**Finding a crystal with a chosen transverse speed of sound among crystals of space group P4/mmm**

Our task is to find, among 15 crystals of space group P4/mmm, a crystal whose transverse speed of sound is 2.95 km/s, within 0.10 km/s. We use PBEsol in VASP and calculate one candidate after another.

We already have the mean atomic mass for all candidates, as listed here:

| candidate | mean atomic mass (u) |
|---|---|
| NbRh | 97.9 |
| AlRu2Mo | 81.3 |
| Sc2AlBN4 | 23.0 |
| FePd3 | 93.8 |
| Ba2ZrSnO6 | 58.1 |
| Mg2HfTiO6 | 37.1 |
| Y2Sc5InN8 | 39.3 |
| Sr2NbAlO6 | 39.1 |
| BaCaS2 | 60.4 |
| HfTaSi2 | 103.9 |
| V2MnCo | 53.9 |
| ScHfN2 | 62.9 |
| Al5RhMo2 | 53.7 |
| Na4SeS | 33.8 |
| WSiGe | 94.9 |

For crystals of space group P4/mmm, a higher mean atomic mass mostly goes with a lower transverse speed of sound, as earlier results show. That helps us decide which candidate to try.

The first candidate is Sc2AlBN4, which gives 6.13 km/s. We are above the target, which points to a higher mean atomic mass. The next candidate is NbRh, with a mean atomic mass of 97.9 u, and it gives 2.92 km/s. We have found our crystal, so the search is finished.